You wanted to know what share of Ti replaced by Pb brings the distance to the site's neighbours of Ti2CN (Pmmn) to 2.648 Å, give or take 0.030 Å. I ran GFN1-xTB calculations in tblite 0.8.0 to find out. The set-up only allows runs at 0, 6.25, 12.5 and 25 %, so I can't check any intermediate values.

The first run, at 6.25 %, gave 2.254 Å. Since the result is below the target and one run says nothing about the direction, I ran a second calculation at 25 %, which came to 2.656 Å. That falls within the tolerance, so no further runs were needed. Interpolating between the runs, exactly 2.648 Å would be reached at about 24.63 %.